## Screening crystals of space group Cmmm for a wanted Young's modulus

The question is which of 11 crystals of space group Cmmm reaches a Young's modulus of 210 GPa, to within 6 GPa. Each candidate is calculated in turn using MACE-MPA-0 in MACE. Earlier calculations give the following values of mean nearest-neighbour distance for the candidates.

| candidate | mean nearest-neighbour distance (Å) |
|---|---|
| ZrHfCo4Si4 | 2.37 |
| WMoO6 | 1.93 |
| La3Al2FeO9 | 2.06 |
| HfTiS4 | 2.45 |
| Fe3Co2NiSn6 | 2.63 |
| ZrSiO4 | 1.86 |
| InPO4 | 1.79 |
| Hf3TiGe4 | 2.65 |
| FeCo2Sn3 | 2.63 |
| Fe3Co2Ni | 2.47 |
| TiAl2W | 2.72 |

Earlier results for crystals of space group Cmmm show that those with a larger mean nearest-neighbour distance mostly have a lower Young's modulus. This was used to guide the choice of the next candidate. The first calculation, for Fe3Co2NiSn6, gives 154 GPa. The result is below the target, so we choose a crystal with a smaller mean nearest-neighbour distance, namely ZrHfCo4Si4 (2.37 Å). It gives 257 GPa. A straight line through the last two results suggests a mean nearest-neighbour distance near 2.49 Å. Of those remaining, Fe3Co2Ni (2.47 Å) is closest, and it gives 211 GPa. This crystal is therefore the one the search was looking for.